Which of the crystals of space group P-3m1 has the wanted density of states near the Fermi level?

The goal is a density of states near the Fermi level of 1.468 states/eV per atom, within 0.020 states/eV per atom. There are 13 crystals of space group P-3m1 to choose from, and each is calculated with PBEsol in GPAW 26.7.0 only when needed. Before these calculations, the structures had been relaxed with another method, rev-vdW-DF2. The following table gives the mean atomic mass, which is known in advance for all candidates:

```
candidate  mean atomic mass (u)
FeI2                      103.2
NaAgB2C2                   29.4
VSn2Se6                    84.7
InAgB2C2                   44.7
Zr2VSe6                    78.6
HfVSe2S2                   75.2
HfTiSe4                    90.4
CrTe2                     102.4
Ga2Ge2Te5                 102.5
VPt2Se6                   101.7
FeCl2                      42.2
VSnSe2S2                   65.3
Hf2VSe6                    98.0
```

To pick the next candidate, we use a trend seen in earlier results for crystals of space group P-3m1: a higher mean atomic mass mostly comes with a higher density of states near the Fermi level. The search begins with VSn2Se6, whose density of states near the Fermi level is 0.388 states/eV per atom. The result is too low, so the search moves to a higher mean atomic mass. For FeI2, with 103.2 u, the value is 1.458 states/eV per atom. Here the search ends, since this is the crystal we wanted.